**BeInN (Cmce): finding the right biaxial strain in the (001) plane for a target strain normal to the plane**

This search looks for the biaxial strain in the (001) plane that brings the strain normal to the plane of BeInN (Cmce) to -0.36 % (tolerance 0.09 %). Calculations use r2SCAN in the unnamed code. The available settings are limited to -1, -0.5, +0.5 and +1 %, and the answer must be sought among these.

At +1 % the first run comes out at -0.78 %. The value so far is too low. Since a crystal that is stretched in a plane usually gets thinner across it, the next run uses -0.5 %, which gives 0.48 %. A straight line through the last two runs hits the target at about +0.50 %. The nearest available setting is +0.5 %, which gives -0.42 %. That is within the tolerance, so the search stops here after three runs.